**Search over pressure for a target volume per atom in HgSe (rock salt)**

At what pressure does the volume per atom of HgSe (rock salt) come to 23.6 Å³, within 0.1 Å³? To answer this, we ran calculations with mBEEF in VASP 6.6.1 at a sequence of settings. Only the settings 0, 1.5, 3, 4.5 and 6 GPa were available for runs, and no values between them have been computed.

A first run at 3 GPa yielded 22.6 Å³.

Since pressure lowers the volume per atom, and the value found so far was too low, the search shifted to 1.5 GPa, where the result was 23.1 Å³.

From a linear estimate based on the last two runs we expected the target at about 0.0 GPa, so we ran at 0 GPa, the closest setting available, and obtained 23.6 Å³.

Since this is within the tolerance, the search was complete.